### Finding the biaxial strain in the (001) plane that gives AlGa6InN8 (P-42m) a chosen minimum direct gap

This section determines the biaxial strain in the (001) plane that brings the minimum direct gap of AlGa6InN8 (P-42m) to 2.630 eV within 0.010 eV. The calculations use HSE06@PBE in GPAW. The crystal structures used here come from an earlier relaxation with PBE. Our calculations admit no settings other than -2.4, -1.2, 0, +1.2 and +2.4 %.

At 0 %, the starting point, the calculation yields 2.555 eV. Too low a value and only one run leave the direction open. A second calculation at +2.4 % returns 2.335 eV.

A linear estimate from the last two runs places the target near −0.8 %. We run at −1.2 %, the closest available setting, and obtain 2.590 eV. The last step goes the right way but not far enough, so we move on to −2.4 %. It gives 2.628 eV. This lies within the tolerance, and the search ends after four runs.